# A target Young's modulus among crystals that contain aluminium

We search 12 crystals that contain aluminium for a Young's modulus of 209.39 GPa, within 6.00 GPa, calculating one candidate after another with SevenNet-l3i5 in SevenNet 0.13.0. Earlier calculations provide the volume per atom for every candidate, listed in the following table.

```
candidate    structure  volume per atom (Å³)
Al5GaSb3As3         Pm                  27.1
AlGaInN3          P3m1                  12.8
AlInS3        P6_3/mmc                  21.2
AlGaIn6N8           Cm                  14.7
Sc2AlN3         I4/mmm                  10.7
NaLiAl2S4         P3m1                  22.3
Al5CoCu             Cm                  14.3
AlGaInN3          P2_1                  12.6
YAl2GaN4         P-42m                  12.9
AlBSbAs            R3m                  21.2
TiTaAl5Co       P4/mmm                  15.2
YSc6AlN8            Pm                  11.7
```

For crystals that contain aluminium, earlier results point to a pattern: when the volume per atom is larger, the Young's modulus is mostly lower. We choose candidates with that in mind.

Starting with TiTaAl5Co, we get 75.30 GPa.

Too low. We move to a smaller volume per atom and take Sc2AlN3, with 10.7 Å³, which gives 338.39 GPa.

A straight line through the last two results puts the target at a volume per atom of about 12.9 Å³. The nearest remaining candidate is YAl2GaN4, at 12.9 Å³, and it gives 141.93 GPa.

Drawing a line through the last two points, the target sits near a volume per atom of 12.1 Å³. YSc6AlN8 comes closest with 11.7 Å³ and gives 212.06 GPa.

That is close enough to 209.39 GPa. This crystal is the answer, and the search took four runs.